To find the strain along [0001] under uniaxial stress at which AlN (wurtzite) has a uniaxial stress of −5.9 GPa within 0.6 GPa, runs at several settings are calculated with PBEsol in Quantum ESPRESSO 7.5. Calculations are available only at -2, -1, +1 and +2 %.

The calculation at +1 %, the first in the series, gives 3.2 GPa. The value found up to this point is too high. More stretching needs more tensile stress, so the search moves to −1 %, where the result is −3.0 GPa. A straight line through the last two runs reaches the target at about −1.9 %. The nearest available setting is −2 %, which gives −5.9 GPa. The result is within the tolerance, and with that the search is complete after three runs.